The task was to determine at which biaxial strain in the (001) plane Al2NiRu (P4/mmm) has a volume per atom of 12.519 Å³ to within 0.030 Å³. I answered it with PBEsol runs in VASP. My runs are restricted to a fixed set of settings, namely 0, +1, +2 and +3 %.

I started at +2 % and obtained 12.861 Å³.
So far the result is too high. It is known that stretching a crystal usually gives it more volume. On that basis I continued with 0 %, which gave 12.532 Å³.
The result lies within the tolerance of the target, so no further runs are needed.